Control of the density of Al2Ga3As5 (I-4m2) through the biaxial strain in the (001) plane

Calculations with VASP 6.6.1 at the PBEsol level were used to find the biaxial strain in the (001) plane for which the density of Al2Ga3As5 (I-4m2) lies within 0.01 g/cm³ of 4.61 g/cm³. I could run the calculations only at the following settings: -2, -1, 0, +1 and +2 %.

The first run, at 0 %, gave 4.65 g/cm³. It is known that stretching a crystal usually lowers its density. Because the current value was too high, this pointed to +1 % as the next setting, and the run there gave 4.60 g/cm³. Since this value lies within the tolerance, no further runs were needed, and the search took two runs in total.